Which of 9 crystals that contain aluminium has a formation energy of -0.9055 eV/atom, within 0.1000 eV/atom? The formation energy is calculated with HSE06 in VASP, one candidate at a time.

For each candidate, the volume per atom is known from earlier calculations. The table shows these values.

```
candidate    structure  volume per atom (Å³)
Al4SeC2S           I-4                15.759
AlGaTeS2          Imm2                25.951
Ca2NbAlO6        Fm-3m                11.218
Al2Ru             Fddd                13.621
AlGaIn2Te4       I-42m                30.801
ScAlO3            R-3c                 9.419
AlGa2As2P         Imm2                21.996
AlGa3Ag4Te8         C2                30.824
TiAl3           I4/mmm                15.624
```

The choice is guided by earlier results. For crystals that contain aluminium, a larger volume per atom mostly means a higher formation energy.

The first candidate is ScAlO3. Its formation energy comes out at -3.3715 eV/atom. Since the result is too low, the next choice is AlGaTeS2, with a larger volume per atom of 25.951 Å³. The calculation gives -0.8384 eV/atom. Its result lies within the tolerance of the target value, -0.9055 eV/atom. This crystal is the one sought.